Calculations with PBEsol in Quantum ESPRESSO 7.5 are used to find the biaxial strain in the (10-10) plane at which the density of Ni3Mo2P (P6_3/mmc) matches 9.646 g/cm³, with a tolerance of 0.010 g/cm³. Runs were possible at -2.25, -1.5, -0.75 and 0 % only, and the discussion below is confined to these settings.

The first calculation, at 0 %, gives 9.477 g/cm³.

At -1.5 %, the calculation gives 9.643 g/cm³. This setting was selected because the preceding value was too low and because stretching a crystal usually lowers its density. With this result, the target of 9.646 g/cm³ is met within the tolerance, and the search concludes after two runs.